**Choosing the share of Sr replaced by Pb for a target lattice parameter a in Sr3MgNb2O9 (P-3m1)**

This section looks for the share of Sr replaced by Pb that brings the lattice parameter a of Sr3MgNb2O9 (P-3m1) to 5.726 Å within 0.003 Å. Each run is a MACE-MPA-0 calculation in MACE. Calculations are limited to this set: 0, 33.3, 66.7 and 100 %.

Our starting point is 33.3 %, with a result of 5.749 Å. Since the value is too high and one run gives no direction, we try 100 % next, which gives 5.781 Å. Wrong direction. The next setting, 0 %, lies on the other side and gives 5.728 Å. This is within the tolerance of the target, so the search stops here.